**A search among crystals of space group P-43m that contain germanium for a chosen mean nearest-neighbour distance**

Among 12 crystals of space group P-43m that contain germanium, we look for a mean nearest-neighbour distance of 2.437 Å, within 0.020 Å. Calculations with SevenNet-l3i5 in SevenNet 0.13.0 test the candidates one after another.

We already have the mean atomic mass for all candidates:

\begin{tabular}{lr}
\hline
candidate & mean atomic mass (u) \\
\hline
SiGe7 & 67 \\
Si4GeC3 & 28 \\
Ge5Sn3 & 90 \\
Ca4Mg3Ge4Pb & 61 \\
Si4Ge3C & 43 \\
Ge7Sn & 78 \\
Ge7C & 65 \\
Pt4Si3Ge5 & 102 \\
Ge3Sn4C & 88 \\
Hf3GeO8 & 61 \\
Mn8Ru4SiGe3 & 68 \\
Si3Ge5 & 56 \\
\hline
\end{tabular}

Earlier results for crystals of space group P-43m that contain germanium show a trend. Those with a higher mean atomic mass mostly have a larger mean nearest-neighbour distance. This guides the choice.

For Ge7C, the first candidate, the calculation gives 2.236 Å. Too low. We move to a higher mean atomic mass and pick Ge7Sn (78 u). The result is 2.516 Å. A straight line through the last two results puts the target at a mean atomic mass of about 74 u. Of those left, Mn8Ru4SiGe3 comes nearest, at 68 u. It gives 2.526 Å. The result for Mn8Ru4SiGe3 moved away from the target. The rule of thumb failed here. Mean atomic mass is not all that counts. The search goes on. Since the result is above the target, SiGe7 is chosen next for its lower mean atomic mass of 67 u. Its result is 2.447 Å. The result matches 2.437 Å within the tolerance. The search among the crystals stops here.